The aim is to find, among 10 crystals of two elements, one with a minimum direct gap of 0.928 eV to within 0.200 eV. Candidates are calculated one after another using RPBE in Quantum ESPRESSO 7.5. Before these calculations, all structures had been relaxed using PBE.

Each candidate's mean atomic mass, known beforehand, is given in the following table.

| candidate | structure | mean atomic mass (u) |
|---|---|---|
| SiO2 | P3_221 | 20.0 |
| SrTe | rock salt | 107.6 |
| HfO2 | rutile | 70.2 |
| WSe3 | P-42_1m | 105.2 |
| SiO2 | P6_222 | 20.0 |
| SnO2 | P6_222 | 50.2 |
| WO3 | P-42_1m | 58.0 |
| CdS | zinc blende | 72.2 |
| SiO2 | P4_12_12 | 20.0 |
| Rh2O3 | R-3c | 50.8 |

For crystals of two elements, earlier results indicate that the minimum direct gap is mostly smaller where the mean atomic mass is higher. This trend guides the choice.

As a starting point, CdS is calculated, giving a minimum direct gap of 1.210 eV.

This is too high, so a crystal with a higher mean atomic mass comes next: WSe3, whose mean atomic mass is 105.2 u. It gives 0.956 eV.

The result matches the target of 0.928 eV within the tolerance, so this is the crystal that was looked for.